This search determined the pressure at which the band gap of Si (P6_3/mmc) equalled 0.43 eV within 0.01 eV, using revPBE in GPAW 26.7.0. The runs were restricted to the following settings: 0, 2, 4 and 8 GPa.

The search began at 2 GPa, where the calculation gave 0.48 eV. With the result too high and no direction yet known, the next run was placed at 0 GPa. It gave 0.53 eV. The straight line through the two most recent results crossed the target near 4.0 GPa. At 4 GPa, the nearest available setting, the result was 0.43 eV. With 0.43 eV at 4 GPa, the target of 0.43 eV was met after three runs.